For Al (diamond), the question was at which pressure its density would equal 1.78 g/cm³, to within 0.02 g/cm³. Runs with PBEsol in the unnamed plane-wave code were made to answer it. The calculations were restricted to the settings -2, -1, 0, 0.3, 0.7, 1.5, 3, 5, 7.5 and 10 GPa, and no other values were accessible.

A first run was made at 5 GPa and gave 1.84 g/cm³. The result up to this point had been too high. As pressure raises the density, 3 GPa lay on the side that should correct this, and it gave 1.78 g/cm³. This was within the tolerance, and the search ended there.